Searching single layers for a target electron affinity

Which of these 9 single layers has an electron affinity of 4.340 eV, give or take 0.050 eV? We go through them one by one, computing the electron affinity with MS2 in GPAW. Before any of this, the structures had been relaxed with a different method, PBEsol.

The earlier calculations give us the band gap of every candidate, as the table shows:

```
candidate  band gap (eV)
MgHgCl4            3.322
ZrHf3Se7S          0.638
Zr4Se3S5           0.959
Bi2Se3             1.323
ZrPtSe4            0.330
CrGeTe3            0.341
MoS2               1.795
MoTe2              1.216
MoSe2              1.570
```

For single layers, earlier results show that the band gap and the electron affinity mostly move in opposite directions, with a larger band gap going along with a smaller electron affinity, and that guides the search. The first calculation is for ZrHf3Se7S, and the result is 5.117 eV. We're above the target, so we pick MoS2, whose band gap of 1.795 eV is larger. That gives 4.304 eV. So this is the crystal we were looking for.